Which share of In replaced by Ag gives GaInS2 (I4/mcm) the wanted density

The density of GaInS2 (I4/mcm) is to be brought to 4.54 g/cm³ (tolerance 0.01 g/cm³) by varying the share of In replaced by Ag. Each run uses r2SCAN in VASP. Settings that can be run are limited to 0, 25, 50, 75 and 100 %.

First run at 50 %: 4.58 g/cm³.

Too high. One run does not show which way to go, so a second run at 100 %: 4.99 g/cm³.

Direction reversed: run at 25 %, giving 4.54 g/cm³.

The target was 4.54 g/cm³, and this result is within tolerance. Done.